# Finding the biaxial strain in the (001) plane that gives HgCdSe2 (Cm) a chosen strain normal to the plane

The question is which biaxial strain in the (001) plane gives HgCdSe2 (Cm) a strain normal to the plane of -1.0 %, with a tolerance of 0.2 %. Runs with r2SCAN in the unnamed code settle it. Our calculations admit no settings other than -1.5, -0.75, +0.75 and +1.5 %.

At -0.75 %, the starting point, the calculation yields 0.9 %. So far the value is too high. Given that a crystal that is stretched in a plane usually gets thinner across it, the search turns to +0.75 %, where the calculation yields -0.9 %. This lies within the tolerance, and the search ends after two runs.